Selecting from crystals of space group P3m1 by their c-axis lattice thermal conductivities at 300 K

Calculations with PET-OMAD-S, carried out in UPET for one candidate after another, are used to find which of 11 crystals of space group P3m1 has a c-axis lattice thermal conductivity at 300 K of 38 W/(m K) within 1 W/(m K).

Values of the Debye temperature, known from earlier calculations, are available for all candidates and are gathered below.

| candidate | elastic Debye temperature (K) |
|---|---|
| YScInN3 | 557.52 |
| AlIn2P3 | 329.63 |
| AlGa3P4 | 416.64 |
| Cd2HgTe3 | 140.00 |
| Mg2Zn2TeS3 | 278.91 |
| MgZn2Te3 | 203.67 |
| AlIn2As3 | 259.46 |
| InCuSe2 | 207.26 |
| AlIn2Sb3 | 220.15 |
| AlGa2N3 | 663.70 |
| ZnCdSe2 | 215.12 |

In the search that follows, one guide is the trend seen earlier for crystals of space group P3m1: where the Debye temperature is higher, the c-axis lattice thermal conductivity at 300 K is mostly higher as well. The first candidate is AlIn2Sb3, whose c-axis lattice thermal conductivity at 300 K comes out at 8 W/(m K). The result lies below the target. The next candidate therefore has a higher Debye temperature, namely AlGa3P4 at 416.64 K, and gives 38 W/(m K). The crystal sought is therefore this one, found within the tolerance of the target after two runs.